# Selection from crystals of space group I4_1/amd that contain nitrogen by formation energy

The aim was to find which of 8 crystals of space group I4_1/amd that contain nitrogen had a formation energy of -1.4978 eV/atom, within 0.0400 eV/atom. The formation energy was calculated for one candidate at a time with PBE in CP2K. Each candidate's volume per atom, known from previous calculations, is shown in the table below.

\begin{tabular}{lr}
\hline
candidate & volume per atom (Å³) \\
\hline
Ti2N & 12.75 \\
BaAg4N2 & 19.85 \\
ScAlN2 & 10.12 \\
ScGaN2 & 10.81 \\
TiNbN2 & 10.30 \\
V2N & 10.80 \\
BaLi4N2 & 15.50 \\
YScN2 & 13.20 \\
\hline
\end{tabular}

Previous results for crystals of space group I4_1/amd that contain nitrogen indicated that the formation energy mostly rose with the volume per atom, those with a larger volume per atom having a higher formation energy. The search followed this.

The first candidate was ScGaN2, with a formation energy of -0.9656 eV/atom.

Since the value exceeded the target, ScAlN2, with its smaller volume per atom of 10.12 Å³, was taken next, giving -1.5187 eV/atom.

This one fell within the tolerance and was taken as the result of the search for -1.4978 eV/atom.